# Matching a prescribed transverse speed of sound within a set of crystals of space group P6_3/mmc

To find which of 12 crystals of space group P6_3/mmc reaches a transverse speed of sound of 2.027 km/s within 0.060 km/s, the candidates are calculated one by one with PET-OMat-S in UPET.

Earlier calculations give the mean nearest-neighbour distance of each candidate, as listed below.

| candidate | mean nearest-neighbour distance (Å) |
|---|---|
| HfNb4C3 | 2.330 |
| Cr4AlN3 | 2.088 |
| Ti2GaFe3 | 2.506 |
| Na3As | 2.966 |
| Na3P | 2.890 |
| Pt2Sn3 | 2.763 |
| Zr2RuC | 2.437 |
| Mg3Sn | 3.173 |
| CaLi2 | 3.252 |
| Na3Sb | 3.140 |
| InCo2 | 2.537 |
| GdCrGe3 | 2.605 |

For crystals of space group P6_3/mmc, earlier results indicate that a larger mean nearest-neighbour distance usually comes with a lower transverse speed of sound. The search uses this as a guide.

The first candidate is Na3As, with a transverse speed of sound of 2.301 km/s.

The result is too high, so the next candidate should have a larger mean nearest-neighbour distance: Na3Sb, at 3.140 Å, which gives 2.037 km/s.

Here the tolerance is met, and this crystal is the one that was looked for.